Identifying crystals of two elements with a target minimum direct gap

This study searches 11 crystals of two elements for a minimum direct gap of 7.4 eV within 0.3 eV. Each candidate is evaluated in turn with PW91 as implemented in GPAW. All structures had been optimised with PBEsol before the present calculations. The mean atomic mass, already known for every candidate, is listed below.

| candidate | structure | mean atomic mass (u) |
|---|---|---|
| BeO | zinc blende | 12.51 |
| ZnO | rock salt | 40.69 |
| BSb | zinc blende | 66.28 |
| SiS2 | P3_221 | 30.74 |
| PbSe | rock salt | 143.09 |
| ZrS2 | P2_1/c | 51.78 |
| Ta2O5 | I4/mmm | 63.13 |
| BeO | wurtzite | 12.51 |
| CdTe | zinc blende | 120.00 |
| SrS | rock salt | 59.84 |
| Mg2Si | antifluorite | 25.56 |

Earlier results for crystals of two elements indicate that those with a higher mean atomic mass mostly have a smaller minimum direct gap, and this trend guides the choice of candidates.

We begin with CdTe, for which the minimum direct gap is 0.7 eV. With the value too low, a lower mean atomic mass is sought, and BeO (zinc blende) (12.51 u) is selected. It returns 7.5 eV. As this matches the target within the tolerance, the crystal sought has been found and the search terminates.